**Locating the target minimum direct gap in a screen of crystals of four elements**

This report tracks a search among 14 crystals of four elements for a minimum direct gap of 2.48 eV within 0.10 eV, using LDA in VASP, one candidate per run. Earlier calculations give the following mean nearest-neighbour distance for the candidates:

```
candidate,mean nearest-neighbour distance (Å)
TaNbAl2O8 (I-4m2),1.7697
Ba4Zr3PbO12 (Im-3m),2.2462
Al2Ga2InP5 (Imm2),2.3673
ZrHfSi2O8 (C222),1.8187
BaSrHf2O6 (R3m),2.2100
LuAlGa2S6 (R3),2.3875
Pb4Te2SeS (R3m),3.0551
Sc2AlIn3N6 (C2/m),2.1604
Sc2GaInO6 (P-3m1),2.0437
ZrSi4GeN8 (R3m),1.8526
LaLuAl2O6 (R32),1.9558
ZrGe2SnO6 (R3m),2.0004
Sr3ZrTi2O9 (P-3m1),2.0999
SnPbBi2O6 (R3),2.1673
```

Earlier results for crystals of four elements show that those with a larger mean nearest-neighbour distance mostly have a smaller minimum direct gap. This guides the choice.

1. Starting with SnPbBi2O6, we obtain a minimum direct gap of 2.24 eV.
2. This is too low, so next is a crystal with a smaller mean nearest-neighbour distance: Sr3ZrTi2O9, with 2.0999 Å. It gives 2.41 eV.

This is the crystal that was looked for, and the search ends.